In this exercise, the strain along [110] under uniaxial stress is varied until the transverse strain of Si2GeC (P-4m2) lies within 0.040 % of −0.371 %. The transverse strain is calculated with PET-OMat-S in UPET. Runs can only be set up at the following settings: -1.6, -0.8, +0.8 and +1.6 %.

We start at +1.6 % and obtain −0.497 %.
So far the result is too low, and it is known that a crystal that is stretched in one direction usually shrinks across it. The search therefore continues with −0.8 % and obtains 0.229 %.
With the target between the values at −0.8 % and +1.6 %, a run at +0.8 %, which lies between them, gives −0.282 %.
Since −0.371 % lies between the results for the adjacent settings +0.8 % and +1.6 %, and neither is within the tolerance, no available setting fits. The best we can report is +0.8 %, giving −0.282 %. Linear interpolation between the two suggests about +1.13 %.